Adjusting share of Al replaced by Zn to reach a target lattice parameter a in Al2Cu (CdI2 type)

For Al2Cu (CdI2 type), the share of Al replaced by Zn is sought at which the lattice parameter a equals 2.7759 Å to within 0.0030 Å. The lattice parameter a is calculated with LDA using VASP. Only the settings 0, 5.56, 12.5 and 25 % were available for the calculations.

The series began at 12.5 %, with a result of 2.8085 Å.

The value exceeds the target, and one run alone does not indicate the direction. A second run at 25 % gave 2.7755 Å.

This result falls within the accepted tolerance around the target of 2.7759 Å. No further setting was tested.

Interpolating between the runs, exactly 2.7759 Å would be reached at about 24.85 %.